Which of the crystals of four elements meets a target refractive index at 193 nm

We look for the crystal among 9 crystals of four elements whose refractive index at 193 nm is 1.904, within 0.040, and calculate the refractive index at 193 nm of one candidate at a time with mBJ in VASP. We take the geometries from an earlier relaxation with HSE06.

Previous calculations fix the band gap of every candidate. The table below gathers these results.

| candidate | structure | band gap (eV) |
|---|---|---|
| Ti2SnPbO6 | I4mm | 1.739 |
| MgBeGe2P4 | I-4 | 1.959 |
| CdCu2SiTe4 | I-42m | 0.957 |
| CdCu2SiTe4 | Ama2 | 0.761 |
| Rb2KNb3O9 | P3m1 | 3.465 |
| Mg2InAgS4 | I-42m | 2.831 |
| Mg3ZnSe2S2 | Pm | 3.724 |
| MgBe3Ge4P8 | C2 | 1.732 |
| Mg3ZnSe2S2 | Cmm2 | 3.842 |

Earlier results for crystals of four elements show that those with a larger band gap mostly have a higher refractive index at 193 nm, and this guides the choice of the next candidate.

The search starts with Mg3ZnSe2S2 (Pm), whose refractive index at 193 nm comes out at 2.864. Too high, so we pick a crystal with a smaller band gap. The choice is MgBeGe2P4, at 1.959 eV, which gives 2.032. A straight line through the last two results puts the target at a band gap of about 1.687 eV. Of the candidates left, MgBe3Ge4P8 comes nearest with 1.732 eV, and it gives 1.962. The value lies above the target, and CdCu2SiTe4 (I-42m), with a smaller band gap of 0.957 eV, comes next. The calculation yields 1.861. No untried candidate has a band gap between 0.957 eV and 1.732 eV, the range in which the results so far and the guiding rule place the wanted crystal. The search therefore ends here, after four runs. It comes closest to the target of 1.904 with CdCu2SiTe4 (I-42m), at 1.861.